Picking out one of the crystals of three elements by its mean nearest-neighbour distance

The question is which of 17 crystals of three elements has a mean nearest-neighbour distance of 2.1477 Å, within 0.0300 Å. The mean nearest-neighbour distance is calculated for one candidate at a time with SevenNet-l3i5 in SevenNet.

The table below gives the mean atomic mass of each candidate, which is already available.

```
candidate	mean atomic mass (u)
Al2CuAg2 (Immm)	66.65
WMoO6 (Pmm2)	46.97
ZnCd2N2 (I4/mmm)	63.64
ZrHf3Si8 (Cm)	70.95
Ge4SeS3 (C2/m)	58.21
Ca2In2O5 (Ima2)	43.31
Pd3IrSi4 (P4mm)	77.98
CaMn5S6 (C2/m)	42.26
Rb2SnI6 (Fm-3m)	116.78
Cd4PbSe5 (C2/m)	105.17
Ni3RuSi4 (Pm)	48.69
SrNi2As2 (P4/nmm)	70.97
Pd5SiPb (R3m)	109.63
Ti4CN3 (Cmmm)	30.69
Ga5BAs6 (P3m1)	67.41
Ga5AsP4 (Cm)	54.74
CoNiMo2 (Pmmm)	77.38
```

The choice of candidates is guided by earlier results for crystals of three elements, in which a higher mean atomic mass has mostly gone together with a larger mean nearest-neighbour distance.

1. Starting with Ga5BAs6, the calculation gives 2.3872 Å.
2. The result is too high, so a crystal whose mean atomic mass is lower comes next. That is Ni3RuSi4 (48.69 u), which gives 2.3199 Å.
3. As the result lies above the target, the search continues with Ti4CN3, where the mean atomic mass is lower at 30.69 u, and obtains 2.1338 Å.

This is the crystal we were looking for, so the search stops here.